At what pressure does the maximum zone-centre phonon frequency without LO shift of InSe (P6_3/mmc) reach 238.25 cm⁻¹, within 0.50 cm⁻¹? Calculations with r2SCAN+D3(BJ) in VASP answer this. The available settings are 0, 0.5, 1 and 2 GPa. No others can be computed.

The first run, at 0.5 GPa, gives 231.46 cm⁻¹. The value is too low. One run cannot tell the direction. We try 0 GPa next and get 228.86 cm⁻¹. A linear estimate from the last two points gives about 1.81 GPa. We run the closest available setting, 2 GPa, and get 238.44 cm⁻¹. Close enough to the target of 238.25 cm⁻¹. The search ends after three runs.